The aim of this search is to identify, among 15 crystals that contain cobalt, one whose volume per atom equals 15.39 Å³ to within 0.40 Å³. Each candidate was calculated individually with VASP 6.6.1 at the PBE level. Known values of mean atomic mass for the candidates are collected in the table below.

```
candidate     structure  mean atomic mass (u)
Dy12In3Co2       I4/mmm                141.90
Zr4Co4Bi3Sb       P-43m                112.44
Cr4Co4Ge7        I4/mmm                 63.48
Tb2Hf2Co4Ge7     I4/mmm                 94.60
FeCoPt2            Pmmm                126.23
Co2PdRuGe4           Pm                 76.98
Nd2FeCo17Si8       Fmmm                 56.10
Fe2CoNi5Pt8       I-42m                126.55
Co20W2MoC6        Fm-3m                 59.12
Co2PtSi6         I4/mmm                 53.50
Ho2In8Co         P4/mmm                118.85
Tb2Tl3Fe8Co6       R-3m                 91.12
SrCoNi4As3         Cmcm                 67.34
ZnCoNiSn           P4mm                 75.43
Y9Co2As4         P4/mbm                 81.18
```

For crystals that contain cobalt, earlier calculations indicate that the volume per atom is mostly larger where the mean atomic mass is higher. This relation informed the order in which candidates were examined.

Starting with Dy12In3Co2, the calculated volume per atom is 27.25 Å³. This is too high, so a crystal with a lower mean atomic mass was chosen next: SrCoNi4As3, with a mean atomic mass of 67.34 u. It gives 15.16 Å³. The search thus ends with this crystal, whose value agrees with the target of 15.39 Å³ within the tolerance.